Let us find the strain along [111] under uniaxial stress at which Si (diamond) reaches a mean nearest-neighbour distance of 2.3438 Å, to within 0.0010 Å. We try settings one at a time, calculating each with CP2K at the PBE level. Keep in mind that results can be obtained for -1.6, -0.8, 0, +0.8 and +1.6 % only, so those are the settings we can check.

Our first try is at 0 %, and it comes out at 2.3665 Å.

The current value is too high, and stretching a crystal usually moves its atoms apart. Both together point to -0.8 % as the next setting. Running it gives 2.3549 Å.

A straight line through the last two runs reaches the target at about -1.57 %. The nearest available setting is -1.6 %, and it gives 2.3438 Å.

That is within the tolerance of the target, so no further runs are needed.